I wanted to find the thickness of a film with (10-10) faces at which the work function of TiNbAlC (P-3m1) reaches 3.888 eV, within 0.010 eV, using PBEsol calculations in VASP. Only the settings 5.3, 8, 10.6 and 13.3 Å are open to me for calculations.

At 5.3 Å, the first result was 4.383 eV. I started at the end of the available range and got a value that was too high. That leaves only the settings on one side, and I continued with 8 Å, which gave 3.997 eV. The last step went the right way but not far enough, so I ran 10.6 Å next. It gave 3.882 eV. The result lies within the tolerance of the target, so no further runs are needed.